Target: a uniaxial stress of 1.99 GPa ± 0.20 GPa for Al2GaInP4 (R3m), by adjusting the strain along [0001] under uniaxial stress. Calculations: PET-OMat-S+D3(BJ), UPET 0.3.1. Only the settings -1.5, -0.75, +0.75 and +1.5 % are available for runs.

The first run, at -0.75 %, gives -1.10 GPa.

The current result is too low, and more stretching needs more tensile stress. The search therefore moves to +0.75 % and obtains 1.01 GPa.

The last two runs, joined by a straight line, point to about +1.45 %. The closest setting we can use is +1.5 %, giving 2.07 GPa.

The result lies within the tolerance, and the search ends after three runs.